The study searches 8 crystals that contain manganese for one with a net spin moment per atom of 0.606 μB, within 0.040 μB. We compute the net spin moment per atom for one candidate after another, using PBE+D2 in Quantum ESPRESSO 7.5. We take the crystal structures as relaxed with PBEsol and do not relax them again.

From earlier calculations, the density of states near the Fermi level of each candidate is known:

```
candidate           DOS within 0.2 eV of the Fermi level (states/eV per atom)
MnZn3 (Cu3Au type)                                                        0.5
MnPd2As (Heusler)                                                         0.4
CaMn2Se3 (P-3m1)                                                          0.2
MnPd2Sb (Heusler)                                                         0.4
MgMnSb2 (P4/nmm)                                                          0.5
Sr2MnFeO6 (P4/mmm)                                                        0.2
MgMnGe (P4/nmm)                                                           0.5
CaMn2Te3 (P-3m1)                                                          0.3
```

Among crystals that contain manganese, a higher density of states near the Fermi level mostly goes with a smaller net spin moment per atom, according to earlier results. The search uses this to pick the next candidate.

For CaMn2Te3, the first candidate, we obtain a net spin moment per atom of 1.600 μB.

Too high. The next candidate, MnZn3, has a higher density of states near the Fermi level (0.5 states/eV per atom) and yields 0.609 μB.

This crystal meets 0.606 μB, and the search concludes.